Among 10 crystals that contain gallium, one with an elastic constant C44 of 11.3 GPa is sought. The tolerance is 2.0 GPa. Candidates are calculated one after the other with SevenNet-l3i5 in SevenNet 0.13.0.

Earlier calculations give the volume per atom of each candidate. The table lists them.

| candidate | structure | volume per atom (Å³) |
|---|---|---|
| GaInSb2 | R3m | 33.3 |
| SrAl2GaAs | P3m1 | 24.1 |
| ScGa3Cu4O8 | P-3m1 | 11.8 |
| GaAlP2 | P-4m2 | 20.8 |
| LuGa3O6 | R3 | 10.9 |
| NbGaC2 | P6_3mc | 13.2 |
| GaNiCuAu | F-43m | 13.9 |
| LuAlGa2O6 | R3 | 10.4 |
| GaHgSbTe | R3m | 33.2 |
| AlGa2As3 | P3m1 | 23.8 |

Among crystals that contain gallium, a larger volume per atom mostly goes with a lower elastic constant C44. Earlier results show this. The choice of candidate follows from it. The opening candidate is AlGa2As3, with a result of 26.4 GPa. The result is above the target. So a crystal with a larger volume per atom comes next: GaInSb2, at 33.3 Å³. It yields 12.6 GPa. The match is found. The search ends here, after two runs.